Share of Ga replaced by Co needed for a given lattice parameter a in GaN (rock salt)

We look for the share of Ga replaced by Co that brings the lattice parameter a of GaN (rock salt) to 4.172 Å, within 0.002 Å, using r2SCAN calculations in the unnamed plane-wave code. Only the settings 0, 6.25, 12.5 and 25 % are available for runs.

The first run, at 0 %, gives 4.217 Å. Since the first run sat at one end of the range and came out too high, only the settings on the opposite side are left. 12.5 % is next and gives 4.188 Å.

A linear estimate from the last two runs gives about 19.4 %. The next run uses the nearest setting, 25 %, and gives 4.171 Å. The target 4.172 Å is met within the tolerance, and the search ends.